## Finding the share of C replaced by Ge that gives SiC (zinc blende) a desired lattice parameter a

Suppose we need the lattice parameter a of SiC (zinc blende) to be 5.58 Å, within 0.06 Å. Calculations with PET-MAD-S 1.6 in UPET tell us which share of C replaced by Ge achieves this. Calculations are available only at the following settings: 0, 25, 75 and 100 %.

The search opens with a run at 75 %, which gives 5.24 Å. This is too low, and from one run alone we cannot tell which way to go. A second run at 100 % gives 5.55 Å. That is close enough to the target of 5.58 Å, and the search stops.